# Band gap of PbClF (P4/nmm) as a function of biaxial strain in the (001) plane

For PbClF (P4/nmm), the biaxial strain in the (001) plane is adjusted until the calculated band gap lies within 0.005 eV of 3.548 eV. All runs use RPBE in Quantum ESPRESSO. Crystal structures were relaxed beforehand with PBE. The set of permitted settings is restricted to -3, -1.5, 0, +1.5 and +3 %.

At 0 % the calculation yields 3.636 eV. Since the result lies above the target and one run fixes no direction, a further run is made at +3 %. It yields 3.642 eV. Because the last step increased the distance to the target, the next run is made on the other side, at −1.5 %. It yields 3.606 eV. The last step moved in the right direction but not far enough, so the next run is at −3 %, further on. It gives 3.546 eV. The deviation from 3.548 eV is within the tolerance. The search is complete after four runs. Linear interpolation between the runs places the exact value of 3.548 eV at about −2.95 %.